Which of 13 crystals that contain magnesium has an effective hole mass of 0.63 mₑ, within 0.07 mₑ? We calculate the effective hole mass for one candidate at a time with GLLB-SC in GPAW. The geometries come from an earlier relaxation with r2SCAN. We already know the minimum direct gaps from earlier calculations. They are:

```
candidate    structure  minimum direct gap (eV)
Mg2TiGeO6           R3                     5.70
MgCdGeSnO6          R3                     3.59
Mg2Cd4Se3S3       P3m1                     2.18
MgCdSnS3          P3m1                     1.94
MgTiSe3            R-3                     1.29
Ca2MgSe3         P-3m1                     4.81
MgPbTeSe           R3m                     1.83
MgPbS2            P3m1                     2.98
MgCd5S6             Cm                     2.82
MgIn4HgS8        F-43m                     2.17
MgGa2O4           Imma                     5.11
MgZn2Se3          Imm2                     3.07
Mg8TeSe3S4        P3m1                     3.05
```

Earlier results on crystals that contain magnesium show minimum direct gap and effective hole mass rising together in most cases. So a larger minimum direct gap points to a larger effective hole mass.

First comes MgIn4HgS8, with a result of 1.25 mₑ. The result exceeds the target, so a smaller minimum direct gap is needed. MgTiSe3 has 1.29 eV and gives 0.39 mₑ. The last two results, joined by a straight line, point to a minimum direct gap of about 1.54 eV. Nearest among the remaining crystals is MgPbTeSe, with 1.83 eV. Its result is 0.32 mₑ. The result for MgPbTeSe moved away from the target, against the rule of thumb. So minimum direct gap is not all that counts. The search goes on. Since the value is too low, the next candidate has a larger minimum direct gap. That is MgCdSnS3, with 1.94 eV. Its result is 0.62 mₑ. The target was 0.63 mₑ, and this crystal meets it. We stop after four runs.